Using PySCF with LDA, the electron affinity is calculated for one candidate at a time, to find which of 14 films that contain lead has a value of 4.079 eV, within 0.030 eV. Before these calculations, the crystal structures were relaxed with PBEsol, which is another method.

Earlier calculations give the band gap for every candidate, as shown in the following table.

```
candidate	crystal structure	film	band gap (eV)
PbTe(001)	rock salt	9.7 Å	0.8
GePbSeS(100)	Pmn2_1	8.1 Å	0.8
Cd2SnPb2S5(11-20)	R3m	8.0 Å	1.3
Ge2SnPb(100)	Pmn2_1	4.4 Å	0.3
PbSe(001)	rock salt	15.3 Å	0.6
Pb2SeS(100)	Pmn2_1	4.3 Å	1.4
Sn2PbS3(11-20)	P-3m1	8.2 Å	0.8
SnPbTeSe(11-20)	R3m	8.8 Å	0.7
EuPb2S3(001)	–	9 Å, Pb at the surface	0.3
Hg2Pb3Te5(11-20)	–	11 Å, Hg at the surface	0.2
SnPbSeS(11-20)	R3m	8.4 Å	0.8
SnPb4Te4Se(11-20)	R3m	9.1 Å	0.7
SiGe2Pb(11-20)	R3m	4.2 Å	0.4
Pb2TeS(110)	P4/mmm	6.3 Å	0.7
```

Among films that contain lead, the electron affinity has mostly been found to decrease as the band gap becomes larger in earlier results, so this helped decide which candidate to try next.

1. For the first candidate, Hg2Pb3Te5(11-20), the calculated electron affinity is 4.871 eV.
2. The result lies above the target, so PbTe(001) is tried next, as its band gap is larger (0.8 eV). It gives 4.074 eV.

This matches the target of 4.079 eV within the tolerance, so the search among the crystals ends here.